A search for a set density across crystals of space group Pmma

Goal: pick, from 11 crystals of space group Pmma, a crystal with a density of 5.8 g/cm³ within 0.4 g/cm³. The density comes from PBEsol runs in GPAW 26.7.0, one candidate at a time.

We have the mean atomic mass for all candidates in advance, as listed here.

| candidate | mean atomic mass (u) |
|---|---|
| Cs2IBr | 118 |
| Ti6AlInC2 | 45 |
| SiC | 20 |
| NbMoN2 | 54 |
| SnC | 65 |
| GeSn | 96 |
| ZnAu | 131 |
| CoAuSn2 | 123 |
| GeC | 42 |
| CdAu | 155 |
| TaSbO5 | 55 |

The choice draws on earlier results for crystals of space group Pmma: where the mean atomic mass is higher, the density is mostly higher as well.

First, NbMoN2 yields 8.9 g/cm³. That is too high, so the next candidate has a lower mean atomic mass: SiC, at 20 u. It gives 3.1 g/cm³. From the last two results, a linear estimate gives a mean atomic mass of about 36 u. The closest candidate left is GeC (42 u), which gives 5.8 g/cm³. This crystal fits the target of 5.8 g/cm³, and the search stops here.